### Search of crystals that contain aluminium for a wanted effective hole mass

Here the task is to pick, out of 12 crystals that contain aluminium, one whose effective hole mass is 0.984 mₑ, within 0.050 mₑ. Each candidate is run separately with PBE in Quantum ESPRESSO 7.5. Here is the band gap for each candidate, taken from earlier calculations:

| candidate | band gap (eV) |
|---|---|
| YAl2InN4 (Pm) | 1.1 |
| ScAlAs2 (P-4m2) | 0.9 |
| Y2ScAlO6 (P-6m2) | 3.1 |
| ScAlGa2N4 (P-4m2) | 2.1 |
| GaAlN2 (P-4m2) | 2.7 |
| AlBiO3 (R32) | 1.3 |
| LaScAl2O6 (R32) | 3.8 |
| AlIn5P6 (P3m1) | 0.7 |
| Al7Sb4P3 (C2) | 1.2 |
| AlInCdTe4 (I-4) | 1.2 |
| Al4Ga3As7 (R3m) | 0.8 |
| YAl3N4 (Pm-3m) | 1.4 |

Going by earlier results for crystals that contain aluminium, those with a larger band gap mostly have a larger effective hole mass. This guides which one to try.

Starting with AlIn5P6, the result is 0.151 mₑ.

That is too low, so a crystal with a larger band gap comes next: ScAlGa2N4, whose band gap is 2.1 eV. It gives 0.911 mₑ.

To bring the value up, GaAlN2 is next, as its band gap is larger (2.7 eV). The result is 0.497 mₑ.

Against expectation, GaAlN2 lands further from the target, which shows that band gap isn't the only factor. Since the result is below the target, I picked LaScAl2O6, with a larger band gap of 3.8 eV, and got 1.016 mₑ.

With 1.016 mₑ, LaScAl2O6 is within range of 0.984 mₑ. In total it took four runs.